**Share of P replaced by As required for a target volume per atom in MoP (WC type)**

A target volume per atom of 15.0 Å³, with a tolerance of 0.1 Å³, is set for MoP (WC type). The required share of P replaced by As is located by calculations with r2SCAN in VASP. Calculations can be carried out at 0, 33.3, 66.7 and 100 % and at no other settings.

The search is started at 0 %, where 14.4 Å³ is obtained. The first run was made at one end of the available settings, and its value was too low. Only settings on one side remain, so 66.7 % was run next. It gave 15.6 Å³. A straight line through the last two runs reaches the target at about 33 %. The nearest available setting, 33.3 %, gives 15.0 Å³. With this, 15.0 Å³ is reached within the tolerance, and no further setting is tried.